We searched 10 crystals that contain oxygen for a volume per atom of 12.53 Å³ within 0.20 Å³, calculating one candidate at a time with r2SCAN in VASP.

Candidates and their mean atomic mass, known beforehand:

```
candidate                  mean atomic mass (u)
Sr2WTeO8 (I-4)                             51.2
RbBiO3 (cubic perovskite)                  68.5
NbVO4 (P2_1)                               34.6
HfSiSn2O8 (Pmmm)                           47.7
La2AlFeO6 (Fm-3m)                          45.7
Mg2SiH2O5 (Imm2)                           15.9
AgWO3 (cubic perovskite)                   67.9
Cd5CuO6 (P31m)                             60.1
GaInCu2W4O16 (C2)                          54.3
ZrTiSn2O6 (P4/mmm)                         47.3
```

Earlier results show that, for crystals that contain oxygen, the volume per atom is mostly larger when the mean atomic mass is higher. This guides which candidate comes next. The first candidate is HfSiSn2O8, with a volume per atom of 11.21 Å³. Below the target, hence Cd5CuO6 next, whose mean atomic mass of 60.1 u is higher. Result: 15.46 Å³. The last two results, joined by a straight line, suggest a mean atomic mass of roughly 51.6 u. The remaining candidate nearest to it, Sr2WTeO8 at 51.2 u, yields 14.80 Å³. No untried candidate has a mean atomic mass between 47.7 u and 51.2 u, the range indicated by the results and the search rule. The search therefore ends after three runs without a match, with HfSiSn2O8 closest at 11.21 Å³.